Which of the crystals that contain tungsten has the wanted minimum direct gap

The question is which of 11 crystals that contain tungsten has a minimum direct gap of 1.62 eV, within 0.05 eV. The minimum direct gap is calculated with HSE06 in VASP, one candidate at a time. Structure relaxation was done earlier, with rev-vdW-DF2.

For every candidate, the mean atomic mass is known in advance:

```
candidate    structure  mean atomic mass (u)
WMo3O12             Pm                  41.5
W4Te2Se3S3        P3m1                 110.3
W3MoSe3S5         P3m1                  87.1
WS2           P6_3/mmc                  82.7
W2Mo2Te6SeS         Pm                 119.7
W3MoSe6S2         P3m1                  98.8
WMo3Te8           Pmm2                 124.4
WS2                R3m                  82.7
WMo3S8            Pmm2                  60.7
WMo3Se8           Pmm2                  92.0
WMoTe4            Pmma                 131.7
```

The choice of candidates rests on earlier results for crystals that contain tungsten: those with a higher mean atomic mass mostly have a smaller minimum direct gap.

I started with W3MoSe6S2. Its minimum direct gap comes out as 1.00 eV. That is too low, so the next candidate has a lower mean atomic mass: WS2 (P6_3/mmc), at 82.7 u. It gives 2.29 eV. A linear estimate through the last two results puts the mean atomic mass at about 91.1 u. The nearest remaining crystal, WMo3Se8 at 92.0 u, gives 1.63 eV. This crystal is the one being sought, so the search ends after three runs.